### Selecting among crystals that contain gallium by minimum direct gap

Task: find which of 9 crystals that contain gallium has a minimum direct gap of 1.297 eV, within 0.090 eV. Minimum direct gap is calculated one candidate at a time with G0W0@PBEsol in VASP. Crystal structures were relaxed beforehand with PBE.

The candidates, with their known mean atomic mass:

| candidate | mean atomic mass (u) |
|---|---|
| GaN (zinc blende) | 41.87 |
| AlGa2N3 (P-3m1) | 34.74 |
| GaAlSb2 (R3m) | 85.06 |
| GaAlAs2 (P3m1) | 61.64 |
| YScGa4N6 (Cm) | 41.40 |
| Ga2InP3 (Imm2) | 57.86 |
| YAlGa4N6 (Cm) | 39.90 |
| GaP (wurtzite) | 50.35 |
| Sc2GaInO6 (P-3m1) | 37.04 |

The choice is guided by earlier results for crystals that contain gallium: where the mean atomic mass is higher, the minimum direct gap is mostly smaller.

Sc2GaInO6 is calculated first and gives 3.220 eV. To bring the value down, GaAlAs2 (mean atomic mass 61.64 u, so higher) is tried: 1.263 eV. That meets the target within the tolerance. This crystal is the one sought, and the search ends here.